## Target minimum direct gap: a search over crystals with the rock-salt structure

Which of 10 crystals with the rock-salt structure has a minimum direct gap of 6.55 eV, within 0.20 eV? We compute the minimum direct gap one candidate at a time with G0W0@LDA in ABINIT 10.8.3. All crystal structures had been relaxed with PBE before these calculations. Known values of the mean atomic mass for the candidates:

| candidate | mean atomic mass (u) |
|---|---|
| SrO | 51.8 |
| NaCl | 29.2 |
| NaBr | 51.4 |
| BaS | 84.7 |
| SrS | 59.8 |
| SrTe | 107.6 |
| NaF | 21.0 |
| MgO | 20.2 |
| CsBr | 106.4 |
| KBr | 59.5 |

Earlier results show that, for crystals with the rock-salt structure, the minimum direct gap is mostly smaller when the mean atomic mass is higher. This guides which candidate comes next.

First up is BaS: 3.80 eV. Too low. Next is NaBr, with the lower mean atomic mass of 51.4 u, giving 6.52 eV. The result is within tolerance, so this is the crystal sought, and the search ends after two runs.